### A screen of crystals of two elements by band gap

The aim is to find, among 11 crystals of two elements, a crystal whose band gap is 2.2 eV to within 0.1 eV. Candidates were calculated one after another using PBEsol in FLEUR MaX-R8.1. Structural relaxation was carried out beforehand with HSE06, and the resulting structures were used without further change. The known mean atomic masses of the candidates are as follows.

```
candidate	mean atomic mass (u)
TiO2 (I4_1/amd)	27
ZnS (P6_3mc)	49
PbTe (rock salt)	167
SiC (P6_3mc)	20
Li2O (Pnma)	10
Cu2O (Pn-3m)	48
HfO2 (rutile)	70
RuSi (P2_13)	65
PbS (rock salt)	120
WO3 (ReO3 type)	58
MgTe (rock salt)	76
```

In earlier results for crystals of two elements, crystals with a higher mean atomic mass have mostly shown a smaller band gap. This observation is used to choose among the candidates.

The first candidate is Cu2O, whose band gap comes out as 0.5 eV.

The value lies below the target. Li2O, whose mean atomic mass is lower at 10 u, is therefore calculated next and gives 5.7 eV.

Linear estimate from the last two points: target at a mean atomic mass of about 36 u. Closest remaining candidate: TiO2, at 27 u. Result: 2.2 eV.

This is the crystal that was looked for, and the search concludes after three runs.